## Screening crystals of space group P3m1 for a wanted density

Goal: a density of 3.761 g/cm³ ± 0.100 g/cm³ among 11 crystals of space group P3m1. Candidates are calculated one by one (PBEsol, Quantum ESPRESSO 7.5). Already available for all candidates is the mean atomic mass:

| candidate | mean atomic mass (u) |
|---|---|
| Ga6As5P | 69 |
| NbC | 52 |
| HfTaNbN3 | 82 |
| Zn2CdHgS4 | 72 |
| ZnS | 49 |
| CaZnCdO3 | 44 |
| Ga5InN6 | 46 |
| Al2InAs3 | 66 |
| CrFeTeSe | 79 |
| AlIn5PN5 | 59 |
| CsKGeF6 | 40 |

In earlier results for crystals of space group P3m1, mean atomic masses and densities mostly rise together, a higher mean atomic mass going with a higher density. This guides the choice.

Start with Al2InAs3: 4.434 g/cm³. To come down, the search turns to a lower mean atomic mass: AlIn5PN5 (mean atomic mass 59 u) yields 6.111 g/cm³. The result for AlIn5PN5 moved away from the target, against the rule of thumb, so mean atomic mass is not all that counts. The search continues. To come down, the search turns to a lower mean atomic mass: Ga5InN6 (mean atomic mass 46 u) yields 6.305 g/cm³. The rule of thumb fails for Ga5InN6: its result is further from the target. Mean atomic mass does not settle it, so the search continues. To come down, the search turns to a lower mean atomic mass: CsKGeF6 (mean atomic mass 40 u) yields 3.767 g/cm³. So this crystal is the one sought.